Problem: at which strain along [110] under uniaxial stress does the volume per atom of Ca2In3As3 (P4mm) reach 23.054 Å³, within 0.009 Å³? Calculations with PBEsol in the unnamed code answer this. Results can be obtained for -1, -0.5, 0, +0.5 and +1 %, and for no other settings.

Run one is made at 0 % and gives 23.078 Å³.

The value so far is too high. Since stretching a crystal usually gives it more volume, the next setting is −1 %, which gives 22.991 Å³.

The straight line through the last two points meets the target near −0.28 %. Next, then, is −0.5 %, with 23.035 Å³.

Neither −0.5 % nor 0 % gives a result within the tolerance, although the target of 23.054 Å³ lies between them and no setting exists in between. The nearer one is −0.5 %, which gives 23.035 Å³. Interpolating linearly, the target would be reached at about −0.28 %.